Finding the share of Zr replaced by Ti at which ZrSeS (P6_3mc) reaches a target density

I looked for the share of Zr replaced by Ti that brings the density of ZrSeS (P6_3mc) to 4.504 g/cm³, within 0.020 g/cm³, using r2SCAN+D3(BJ) in the unnamed plane-wave code and trying one setting after another. I should add that I can only run the calculations at 0, 25, 50, 75 and 100 % and at nothing in between.

The first run, at 100 %, gave 4.242 g/cm³. Because the run at the end of the range already gave too low a value, the remaining candidates all lay on one side of it. Of those, 50 % was next, and it gave 4.419 g/cm³. A linear estimate from the last two runs gives roughly 26 %, and since 25 % is the nearest available setting, I ran that and obtained 4.503 g/cm³. Since this lies within the tolerance, the search was complete after three runs.